To find which of 9 crystals of space group Imm2 reaches a density of 8.25 g/cm³, to within 0.30 g/cm³, the candidates go through PBEsol calculations in VASP 6.6.1 one at a time. For each candidate, the table below gives its mean atomic mass, which is known beforehand.

| candidate | mean atomic mass (u) |
|---|---|
| NiPt | 126.89 |
| Al3Co | 34.97 |
| FeCoNi | 57.82 |
| AlGaCu2O4 | 35.97 |
| Al2Se2S | 48.79 |
| Al2CoPt2 | 100.61 |
| NaLiAu2Ge2 | 94.86 |
| Si2GeSnSe8 | 73.27 |
| BaSrRu2O6 | 52.31 |

A pattern from earlier results for crystals of space group Imm2 helps here: those whose mean atomic mass is higher mostly have a density that is higher.

We begin with Al2CoPt2. Its density comes out as 12.28 g/cm³.

The result is too high. Aiming lower, we pick a candidate with a lower mean atomic mass, namely Si2GeSnSe8 with 73.27 u, and obtain 5.24 g/cm³.

If the last two results are joined by a straight line, the target falls at a mean atomic mass of roughly 84.96 u. Of the remaining crystals, NaLiAu2Ge2 (94.86 u) is nearest, and it yields 8.40 g/cm³.

That matches the target of 8.25 g/cm³ within the tolerance, so the search ends with this crystal.